The question is which of 16 gallium vacancies has a defect formation energy of 4.31 eV, within 0.30 eV. To answer it, the defect formation energy is calculated with MACE-MPA-0+D3(BJ) in MACE, one candidate after the other.

For each candidate, the maximum shift of a host atom is already available from earlier calculations.

```
candidate,crystal structure,defect,max. shift of a host atom (Å)
Al2Ga3InN6,P3m1,"Ga vacancy (site 2 of 3), cell of 35 atoms",0.291
Al2Ga2BP5,R3m,"Ga vacancy (site 1 of 2), cell of 29 atoms",0.283
Ga4GeO8,C2/m,"Ga vacancy (6-fold site), cell of 25 atoms",0.333
Ga4TeSe2S,P3m1,"Ga vacancy (site 2 of 4), cell of 31 atoms",1.727
GaSe,R3m,"Ga vacancy (site 1 of 2), +2% biaxial strain in the (0001) plane, cell of 27 atoms",1.625
AlGaSbAs,R3m,"Ga vacancy, +0.8% biaxial strain in the (0001) plane, cell of 27 atoms",0.358
GaInO3,R-3,"Ga vacancy, cell of 39 atoms",0.193
AgGaS2,I-42d,"Ga vacancy, cell of 31 atoms",0.371
Ga4TeSeS2,P3m1,"Ga vacancy (site 2 of 4), cell of 31 atoms",0.817
InGaZnO4,R3m,"Ga vacancy, cell of 27 atoms",0.482
Mg2AlGa3O8,Cm,"Ga vacancy (4-fold site), cell of 27 atoms",0.253
Ga2CuAgSe4,I-4,"Ga vacancy (site 2 of 2), cell of 31 atoms",0.256
GaAs,zinc blende,"Ga vacancy, cell of 31 atoms",0.285
Ga3InSe3S,P3m1,"Ga vacancy (next to 1 Ga and 3 Se), cell of 31 atoms",1.269
GaInS2,R3m,"Ga vacancy, cell of 27 atoms",1.304
Ga3Te2Se,–,"Ga vacancy (site 6 of 6), sheet, cell of 35 atoms",0.829
```

Among gallium vacancies, a larger maximum shift of a host atom mostly goes with a lower defect formation energy, according to earlier results. The search uses this to choose the next candidate. First in line is the Ga vacancy in Ga3InSe3S, with a calculated value of 2.46 eV. The value falls short of the target, so the next choice is the Ga vacancy in Ga3Te2Se, whose maximum shift of a host atom is smaller at 0.829 Å. Its result is 1.57 eV. The result for the Ga vacancy in Ga3Te2Se moved away from the target, against the rule of thumb, so the maximum shift of a host atom does not account for everything. The search goes on. Since the value is too low, we turn to the Ga vacancy in AgGaS2, with a smaller maximum shift of a host atom of 0.371 Å. The result is 4.24 eV. At 4.24 eV, the Ga vacancy in AgGaS2 is close enough to 4.31 eV, so the search ends here after three runs.